One candidate at a time, rVV10 calculations in the unnamed code give the density of 14 crystals of space group C2/m that contain sulfur, until one reaches 5.88 g/cm³ within 0.10 g/cm³. For all candidates, the mean atomic mass is known beforehand:

```
candidate	mean atomic mass (u)
NiPS3	37
Hf2TiSe4S2	87
Pt2MoS6	75
TiMoS4	45
ZrTiS4	45
GeSnBi4S8	92
BiSbS3	85
CoC2S2N2	25
As4Te3S3	78
Ga2S5	43
VPt2S6	70
BiS2	91
NbMoS4	53
InSbS	90
```

The choice is guided by earlier results for crystals of space group C2/m that contain sulfur: where the mean atomic mass is higher, the density is mostly higher as well. Ga2S5 comes first and gives 3.23 g/cm³. This is too low, so a crystal with a higher mean atomic mass is next: GeSnBi4S8, at 92 u. It gives 5.88 g/cm³. The result is within tolerance, and the search ends with this crystal after two runs.